The question is which of 12 crystals that contain germanium reaches a bulk modulus of 136 GPa, to within 6 GPa. Each candidate is calculated in turn using PET-OMAD-S in UPET 0.3.1.

The volume per atom of each candidate is known from earlier calculations and is listed in the table below.

```
candidate             volume per atom (Å³)
Si7GeC8 (Pm)                          10.5
ZrTi2TaSi4Ge4 (C222)                  15.4
Ge5As3 (P4/mmm)                       19.1
NiGe (CsCl type)                      12.6
Si2GeSn (Fmm2)                        25.3
Ge4SnC (I-4m2)                        20.3
CaGaGeH (P3m1)                        16.9
W5Si9Ge (Imm2)                        13.5
Li2Ge5 (P4/mbm)                       16.3
MoGe2 (I4/mmm)                        14.8
Ta2AlGe (Immm)                        16.4
Cd2Ag4GeSnS8 (Pm)                     23.0
```

Among crystals that contain germanium, a larger volume per atom has mostly come with a lower bulk modulus in earlier results. The search used this to decide which candidate to try.

We start with Ge4SnC, which gives a bulk modulus of 79 GPa. Since the value is too low, the next candidate is Li2Ge5, with a smaller volume per atom of 16.3 Å³. Its result is 59 GPa. Against the rule of thumb, Li2Ge5 gives a result further from the target. The volume per atom alone therefore does not decide the outcome, and the search goes on. Since the value is too low, the next candidate is Si7GeC8, with a smaller volume per atom of 10.5 Å³. Its result is 209 GPa. The last two results give a linear estimate of about 13.3 Å³ for the volume per atom. Among the candidates left, W5Si9Ge is closest with 13.5 Å³, and its result is 212 GPa. Contrary to the rule of thumb, the result for W5Si9Ge is further from the target. This means the volume per atom is not all that counts, and another candidate is needed. Since the value is too high, the next candidate is ZrTi2TaSi4Ge4, with a larger volume per atom of 15.4 Å³. Its result is 133 GPa. The search stopped here, since this crystal gives the required value within the tolerance.